# Searching crystals of space group Pm for a target minimum direct gap

I looked for a crystal among 10 crystals of space group Pm with a minimum direct gap of 0.924 eV, give or take 0.090 eV. Each candidate was calculated in turn with PBE in Quantum ESPRESSO. I used structures that had already been relaxed with r2SCAN. For each candidate the mean atomic mass is already known and given here.

| candidate | mean atomic mass (u) |
|---|---|
| Y2Tl2S3O | 87.34 |
| Ge2Sn6Te2Se5S | 96.23 |
| Rb2Y2S3O | 57.62 |
| Ti3GeO8 | 28.69 |
| Mg2ZnCdO4 | 36.30 |
| HfTi3O8 | 37.51 |
| K2Y2S3O | 46.02 |
| HfTi2SiO8 | 35.86 |
| Cs2Y2S3O | 69.48 |
| Sn6Pb2Te2Se5S | 113.05 |

Among crystals of space group Pm, a higher mean atomic mass has mostly gone with a smaller minimum direct gap in earlier results, so I let that guide which candidate to try.

1. For Y2Tl2S3O, the first one I calculated, the minimum direct gap is 1.883 eV.
2. Too high. I moved to Sn6Pb2Te2Se5S, whose mean atomic mass is higher at 113.05 u, and got 0.930 eV.

This crystal is the match, and the search is finished after two runs.